GaAs (wurtzite): setting the band gap through the choice of strain along [0001] under uniaxial stress

The aim was a band gap of 0.362 eV for GaAs (wurtzite), to within 0.010 eV, by adjusting the strain along [0001] under uniaxial stress. The calculations used PBEsol in VASP 6.6.1. It should be said that the calculations are restricted to -0.75, 0, +0.75 and +1.5 %.

At 0 %, the calculation gives 0.438 eV.

The value is above the target. Since one point does not indicate the direction, I tried +1.5 % next, which gave 0.291 eV.

Linearly, the target would be reached at about +0.78 %. The nearest setting available is +0.75 %, and it yields 0.365 eV.

The result is within the tolerance, which ends the search after three runs.